Using UPET with PET-MAD-S 1.6, we calculate the formation energy of 11 crystals that contain copper one by one until one comes to 0.44 eV/atom, within 0.02 eV/atom.

Earlier calculations already provide the volume per atom for every candidate, listed here.

| candidate | structure | volume per atom (Å³) |
|---|---|---|
| CdCu2SnSe2S2 | P1 | 22.822 |
| YSc3Cu4 | Im-3m | 17.966 |
| SrCu4TeC | R3m | 16.550 |
| Al6Cu | R-3 | 15.107 |
| CuAg5Sb2 | Pmm2 | 18.711 |
| Cu6MoSnS8 | Pm | 18.776 |
| Sc2CuAg | P4mm | 18.952 |
| TaCu2W | Heusler | 14.123 |
| CuAu2 | P-3m1 | 15.949 |
| NbCu3S4 | P-43m | 20.784 |
| CdCu | CsCl type | 15.704 |

Among crystals that contain copper, a larger volume per atom has mostly gone with a lower formation energy in earlier results, and the search uses this as a guide. The first candidate is CdCu2SnSe2S2, and its formation energy comes out as -0.49 eV/atom. This is too low, so the next candidate has a smaller volume per atom: CdCu, with 15.704 Å³. It gives 0.05 eV/atom. To raise the value, the next candidate has a smaller volume per atom. This is TaCu2W at 14.123 Å³, giving 0.45 eV/atom. With this, the crystal that was looked for is found.